The aim is to find, by calculation with PBEsol in Quantum ESPRESSO 7.5, the biaxial strain in the (10-10) plane for which the volume per atom of GaN (wurtzite) equals 11.366 Å³ within 0.030 Å³. Calculations are available at -2, -1, 0, +1 and +2 % and at no other settings.

We begin at -2 %, where the calculation yields 11.079 Å³. The value so far is too low. Since stretching a crystal usually gives it more volume, the next setting is 0 %, which gives 11.382 Å³. This lies within the tolerance of the target, and the search ends after two runs.